### Which crystal to pick among crystals of space group Cmc2_1 that contain oxygen for a target minimum direct gap

Which of 8 crystals of space group Cmc2_1 that contain oxygen has a minimum direct gap of 2.6 eV, within 0.1 eV? The minimum direct gap was calculated with mBJ in VASP, one candidate at a time. Be aware that the structures were not relaxed with the same method. The relaxation was done earlier with PBE.

The candidates are listed below together with their mean atomic mass, which was already available.

```json
[
  {"candidate": "Sc2HfGeO7", "mean atomic mass (u)": 41.2},
  {"candidate": "Rb2PbO3", "mean atomic mass (u)": 71.0},
  {"candidate": "ZnGeO2", "mean atomic mass (u)": 42.5},
  {"candidate": "Bi2SiO5", "mean atomic mass (u)": 65.8},
  {"candidate": "ScTaO4", "mean atomic mass (u)": 48.3},
  {"candidate": "GePbO2", "mean atomic mass (u)": 78.0},
  {"candidate": "TaAlO4", "mean atomic mass (u)": 45.3},
  {"candidate": "Si2N2O", "mean atomic mass (u)": 20.0}
]
```

Earlier results for crystals of space group Cmc2_1 that contain oxygen show that those with a higher mean atomic mass mostly have a smaller minimum direct gap. This guides the choice of the next candidate.

1. Starting with Si2N2O, the calculated minimum direct gap is 6.6 eV.
2. That is too high, so a crystal with a higher mean atomic mass comes next: GePbO2, with a mean atomic mass of 78.0 u. It gives 2.6 eV.

That matches the target of 2.6 eV, and the search ends with this crystal.